For InCuAg (I4mm), we look for the strain along [001] under uniaxial stress that brings the Fermi velocity to 11.833 ×10⁵ m/s, within 0.004 ×10⁵ m/s. The runs are done with PBE in FLEUR. All calculations start from structures that had been relaxed with r2SCAN. Runs can only be done at -0.5, 0, +0.5 and +1 %. Nothing in between is available.

Starting at -0.5 %, the calculation returns 11.791 ×10⁵ m/s. Run 1 was at an end of the available range. The value was too low. The search continues on the one remaining side. Setting 0 % gives 11.809 ×10⁵ m/s. A straight line through the two latest runs crosses the target at about +0.67 %. The run at +0.5 %, nearest to this, gives 11.834 ×10⁵ m/s. This meets the tolerance, which ends the search after three runs.